Sought here is a crystal among 10 crystals that contain iron with a maximum atomic spin moment of 1.663 μB, within 0.030 μB. Values come from WC in GPAW, one candidate at a time. Listed below is the volume per atom for each candidate, taken from earlier calculations.

| candidate | structure | volume per atom (Å³) |
|---|---|---|
| Fe6SiGeSn | P-6 | 12.75 |
| CrFe3 | R-3m | 11.01 |
| Fe6Ge2B | P-62m | 11.14 |
| FeRu | CsCl type | 12.53 |
| FeNiPt2 | P4/mmm | 13.25 |
| Fe6SiPb | R-3m | 12.31 |
| MnFe | CsCl type | 10.81 |
| FeNiSb | P-62m | 14.58 |
| FeNiPdPt | Pmmm | 13.19 |
| Fe6SiSn | R-3m | 11.88 |

Earlier results for crystals that contain iron show that those with a larger volume per atom mostly have a larger maximum atomic spin moment. This guides the choice.

For Fe6Ge2B, the first candidate, the maximum atomic spin moment is 2.218 μB. That is too high, so a crystal with a smaller volume per atom is next: MnFe, whose volume per atom is 10.81 Å³. It gives 1.668 μB. With a result matching 1.663 μB, this crystal is the one looked for. It took two runs.